This entry records a search for the share of Sn replaced by Si at which GeSn (Pmma) attains a lattice parameter c of 5.69 Å to within 0.03 Å, using AM05 in VASP 6.6.1. For this question the available runs cover 0, 25, 50, 75 and 100 % only.

Starting at 100 %, the calculation gives 5.56 Å. The opening run sat at the end of the available range and fell short of the target. Only one direction is left to try, so 50 % follows, with a result of 5.88 Å.

Taking a straight line through the previous two runs, the target falls at about 80 %, and the closest setting that can be used, 75 %, produces 5.69 Å. This meets the target of 5.69 Å within the tolerance, and the search is complete.